Looking through crystals of three elements for the right minimum direct gap

We have 15 crystals of three elements and want one whose minimum direct gap is 4.234 eV, give or take 0.200 eV. The minimum direct gap is calculated with VASP at the G0W0@PBEsol level, one crystal at a time. Before these calculations, the crystal structures were relaxed with a different method, PBE. Before we start, here is the mean atomic mass of each candidate, which is known in advance.

```
candidate  structure  mean atomic mass (u)
Ga2InP3         Imm2                 57.86
Sc3InO6           R3                 34.57
Ga4As3P         Amm2                 66.83
SnPbO3           R32                 74.78
Mg2SeS         P-4m2                 39.91
NaBF4           Cmcm                 18.30
SiPbC2          P3m1                 64.83
Y2MgTe4        P-6m2                101.79
Ga3InN4         P3m1                 47.50
Al2GaN3         P3m1                 27.62
KNbO3            R3m                 36.00
GaAlP2           R3m                 39.66
GaInN2         P-4m2                 53.14
NbTlC2        P6_3mc                 80.33
Ga3AlN4        P-43m                 36.52
```

For crystals of three elements, earlier results suggest that the minimum direct gap is mostly smaller where the mean atomic mass is higher. This is our guide in choosing the next candidate. The first candidate is Ga3AlN4. Its minimum direct gap comes out as 3.374 eV. That is too low, so we pick a crystal with a lower mean atomic mass: Al2GaN3, whose mean atomic mass is 27.62 u. It gives 4.375 eV. This is close enough, so this crystal is our answer after two runs.